To find which of 14 crystals of four elements comes within 0.1 eV of a minimum direct gap of 7.5 eV, I ran r2SCAN in VASP for one candidate at a time.

Earlier calculations already give the formation energy of every candidate. They are listed below.

| candidate | formation energy (eV/atom) |
|---|---|
| AlInCdTe4 (I-4) | −0.548 |
| LaSc2BiO6 (P4/mmm) | −2.961 |
| GaCuW2O8 (C2/c) | −2.038 |
| Si2Sn2SO7 (Cm) | −1.962 |
| MgZnHgTe3 (Imm2) | −0.586 |
| SiGe2SnO8 (P-1) | −2.071 |
| ScInAg2S4 (P2/m) | −0.961 |
| CaMnSbF (P4/nmm) | −1.993 |
| HfGeSn2As4 (Cm) | −0.059 |
| Zn2Pb6Se5S3 (Pm) | −0.668 |
| YScGaN3 (P3m1) | −1.389 |
| Sc2AlIn3N6 (P2/m) | −0.840 |
| Cs2LiLaF6 (Fm-3m) | −3.572 |
| AlGaAg2Te4 (Pc) | −0.390 |

In earlier results for crystals of four elements, the minimum direct gap was mostly smaller where the formation energy was higher. I took this as the guide for the search. The first candidate is Zn2Pb6Se5S3, with a minimum direct gap of 1.0 eV. The result is below the target, so I took Cs2LiLaF6, with a lower formation energy of −3.572 eV/atom. It gives 7.5 eV. That meets the target of 7.5 eV, and the search stops after two runs.